Search over biaxial strain in the (0001) plane for a specified volume per atom of Li2HCl (R-3m)

The question is at which biaxial strain in the (0001) plane the volume per atom of Li2HCl (R-3m) reaches 13.42 Å³, within 0.03 Å³. Calculations with WC in SIESTA are used to answer it. It should be recorded that runs were possible at 0, +1, +2 and +3 % and at no other settings.

Starting at 0 %, the calculation yielded 12.97 Å³. Since the value so far is too low and stretching a crystal usually gives it more volume, the search continued with +2 %. This run gave 13.40 Å³. This result falls within the accepted tolerance around the target of 13.42 Å³. No further setting was tested.